Selecting among crystals that contain nitrogen by effective electron mass

Which of 13 crystals that contain nitrogen has an effective electron mass of 0.40 mₑ, within 0.01 mₑ? The candidates were calculated one at a time with optB88-vdW in SIESTA to answer this.

The following table gathers the minimum direct gap of the candidates, taken from earlier calculations.

\begin{tabular}{lr}
\hline
candidate & minimum direct gap (eV) \\
\hline
Al2GaInN4 (Pm) & 1.69 \\
KH2N (P4\_2/ncm) & 2.58 \\
NaH2N (P4\_2/ncm) & 2.45 \\
ScGa2N3 (I-4m2) & 2.27 \\
Sc3AlN4 (Imm2) & 1.94 \\
Zn2AlPN4 (I-4) & 3.53 \\
LiH2N (P4\_2/ncm) & 3.39 \\
Sr2SiGeN4 (I-4) & 3.41 \\
Sr2NF (R-3m) & 1.60 \\
AlB2N3 (Fmm2) & 3.54 \\
AlGa2N3 (I-4m2) & 2.32 \\
AlIn3N4 (Cm) & 0.32 \\
YScAlN3 (P3m1) & 1.58 \\
\hline
\end{tabular}

For crystals that contain nitrogen, previous results indicate that the effective electron mass is mostly larger when the minimum direct gap is larger, and the search made use of this.

The search begins with AlGa2N3, which gives an effective electron mass of 0.20 mₑ.

The value is too low, which points to a crystal with a larger minimum direct gap, and AlB2N3, whose minimum direct gap is 3.54 eV, yields 0.62 mₑ.

A linear estimate from the two latest results places the target near a minimum direct gap of 2.90 eV, so KH2N, whose minimum direct gap of 2.58 eV is the closest among those remaining, is next. It gives 0.40 mₑ.

This is the crystal that was sought, and the search ends here.